## Which of the crystals that contain hafnium meets a target maximum zone-centre phonon frequency without LO shift

Here we search 10 crystals that contain hafnium for a maximum zone-centre phonon frequency without LO shift of 616.73 cm⁻¹, to within 20.00 cm⁻¹. Each candidate is calculated in turn with PET-OMat-S, using UPET 0.3.1. From previous calculations, the volume per atom of every candidate is known. The table lists them.

| candidate | structure | volume per atom (Å³) |
|---|---|---|
| ZrHf2MoO8 | Amm2 | 11.04 |
| HfTiPb2S6 | Amm2 | 24.70 |
| Hf2NiPtSn2 | R3m | 20.38 |
| HfNbRu4Si4 | P4/mmm | 15.33 |
| Hf2VN3 | I4/mmm | 10.97 |
| HfGe2Sn | P-4m2 | 29.72 |
| HfSi2C3 | I-4m2 | 12.26 |
| HfTaAl3C4 | P-6m2 | 11.55 |
| HfW2 | cubic Laves | 18.41 |
| HfGeO3 | Amm2 | 14.13 |

In earlier results for crystals that contain hafnium, a lower maximum zone-centre phonon frequency without LO shift mostly came with a larger volume per atom, so the volume per atom serves as a guide.

For the first candidate, HfW2, the calculated maximum zone-centre phonon frequency without LO shift is 267.58 cm⁻¹.

Below target. Next is Hf2VN3, chosen for its smaller volume per atom (10.97 Å³), and it gives 654.99 cm⁻¹.

By a straight line through the two latest points, the target corresponds to a volume per atom of about 11.70 Å³. We pick HfTaAl3C4, at 11.55 Å³, and get 824.76 cm⁻¹.

The result for HfTaAl3C4 moved away from the target, against the rule of thumb, so volume per atom is not all that counts. The search goes on. Since the value is too high, we look for a larger volume per atom. HfNbRu4Si4 has 15.33 Å³, and its result is 502.87 cm⁻¹.

A straight line through the last two results puts the target at a volume per atom of about 13.99 Å³. Of the crystals left, HfGeO3 comes nearest, at 14.13 Å³, and gives 607.69 cm⁻¹.

This crystal fits the target, and the search ends here.